Here I look among 11 crystals that contain aluminium for one with an effective hole mass of 0.237 mₑ within 0.040 mₑ, calculating each candidate in turn with PBEsol in the unnamed plane-wave code.

From earlier calculations, the candidates have the following band gaps.

| candidate | band gap (eV) |
|---|---|
| ScAl2BiO6 (I-42m) | 2.7 |
| AlGa2In3As2P4 (Cm) | 0.7 |
| Al3Ga2InSb6 (Pm) | 0.5 |
| Na2AlGaS4 (I-4) | 3.0 |
| AlInS3 (R32) | 1.5 |
| AlGa3In2N6 (P31m) | 1.2 |
| Al2GaN3 (Cmc2_1) | 3.3 |
| Sc2AlGaO6 (P-6m2) | 3.2 |
| TiAl2Ru (F-43m) | 0.5 |
| AlGa4InN6 (R3) | 1.7 |
| Al3GaInP5 (R3m) | 1.0 |

In earlier results for crystals that contain aluminium, the effective hole mass is mostly larger when the band gap is larger. This tells me which candidate to try.

The first candidate is AlGa3In2N6. Its effective hole mass is 0.388 mₑ. To bring the value down I need a smaller band gap, so I calculate AlGa2In3As2P4 (0.7 eV) and find 0.140 mₑ. A linear estimate from the last two results gives a band gap of about 0.9 eV. The closest remaining candidate is Al3GaInP5 (1.0 eV), which yields 0.327 mₑ. Result of the search: none. With the rule I applied and the values obtained in three runs, the wanted band gap should be between 0.7 eV and 1.0 eV. I checked the untried candidates, and none of them has a band gap in that range. The nearest of the computed results belongs to Al3GaInP5, at 0.327 mₑ.